We search for the biaxial strain in the (001) plane that brings the maximum zone-centre phonon frequency without LO shift of TiCo (CsCl type) to 309.1 cm⁻¹ ± 0.5 cm⁻¹. All runs use MEAM in LAMMPS. Calculations can be done at -1.5, -0.75, 0, +0.75 and +1.5 % only.

The search begins at 0 %, which gives 306.7 cm⁻¹. The value is too low, and the direction is not yet known. A run at -1.5 % gives 311.3 cm⁻¹. Drawing a straight line through the last two results gives about -0.78 %. At -0.75 %, the nearest setting, the result is 309.2 cm⁻¹. This lies within the tolerance. The search stops here, after three runs.

Runs, in the order they were made:

```
strain (%)  max. phonon at Γ, no LO shift (cm⁻¹)
0                                          306.7
-1.5                                       311.3
-0.75                                      309.2
```